### Finding the pressure that gives W2SeS3 (P3m1) a wanted minimum direct gap

The task in this entry is to find the pressure at which the minimum direct gap of W2SeS3 (P3m1) comes to 2.63 eV, with a tolerance of 0.01 eV. I use PBEsol0 in PySCF 2.15.1. Before these calculations I relaxed the crystal structures with a different method, PBE+D3(BJ). For this question I am restricted to runs at 0, 1.5, 3 and 4.5 GPa.

The first run, at 0 GPa, gives 2.53 eV. The first run used a setting at one end of the available range, and its result was too low. Only the settings on one side of it are left, so I run 1.5 GPa next. It gives 2.58 eV. A linear estimate from the last two runs puts the target near 3.0 GPa. I run at 3 GPa, the closest available setting, and get 2.63 eV. This result lies close enough to 2.63 eV, and the search ends after three runs.